SevenNet-l3i5 calculations in SevenNet 0.13.0 are used to find, among 13 crystals of space group Immm, one with a Debye temperature of 277.92 K. A result within 20.00 K counts as a match. Candidates are calculated one by one. The mean nearest-neighbour distances of the candidates come from earlier calculations. They are as follows.

```json
[
  {"candidate": "RuGe3O8", "mean nearest-neighbour distance (Å)": 1.9190},
  {"candidate": "Zr2HfN3", "mean nearest-neighbour distance (Å)": 2.2687},
  {"candidate": "SiGe2SnO8", "mean nearest-neighbour distance (Å)": 1.8615},
  {"candidate": "Al3GaTe3Se", "mean nearest-neighbour distance (Å)": 2.7792},
  {"candidate": "Ni2Pd", "mean nearest-neighbour distance (Å)": 2.5369},
  {"candidate": "AlGaIn2Te3Se", "mean nearest-neighbour distance (Å)": 2.8684},
  {"candidate": "Mg2SnS3", "mean nearest-neighbour distance (Å)": 2.6220},
  {"candidate": "CoMo3", "mean nearest-neighbour distance (Å)": 2.6528},
  {"candidate": "Zr2VN3", "mean nearest-neighbour distance (Å)": 2.1772},
  {"candidate": "Zr2Hf3N5", "mean nearest-neighbour distance (Å)": 2.2649},
  {"candidate": "Hf3TiO8", "mean nearest-neighbour distance (Å)": 2.0292},
  {"candidate": "Mg3ZnF8", "mean nearest-neighbour distance (Å)": 2.0168},
  {"candidate": "TiSiSn2O8", "mean nearest-neighbour distance (Å)": 1.8914}
]
```

Within crystals of space group Immm, the Debye temperature is mostly lower where the mean nearest-neighbour distance is larger. Earlier results show this trend. It guides which candidate comes next.

1. The first run is for Zr2HfN3. Its Debye temperature is 527.85 K.
2. Above the target. The search turns to AlGaIn2Te3Se, whose mean nearest-neighbour distance is 2.8684 Å, a larger value. Its result is 196.20 K.
3. A linear estimate from the last two results gives a mean nearest-neighbour distance of about 2.7206 Å. The closest remaining candidate is Al3GaTe3Se, at 2.7792 Å. The result is 271.32 K.

The search ends with this crystal, after three runs. Its result is within the tolerance.